At which share of Cl replaced by Te does the maximum gap near the Fermi level of PbCl2 (sheet) reach 2.544 eV, within 0.007 eV? I answer this question with RPBE calculations in SIESTA 5.4.2. Before these calculations, I relaxed the crystal structures with PBEsol. The settings at which I am able to carry out runs are 0, 4.17, 7.14 and 12.5 %.

My first run is at 7.14 %. The result is 2.523 eV. Since the result lies below the target and one run says nothing about the direction, I add a run at 4.17 %, which gives 2.540 eV. That is close enough to the target of 2.544 eV, and I stop after two runs.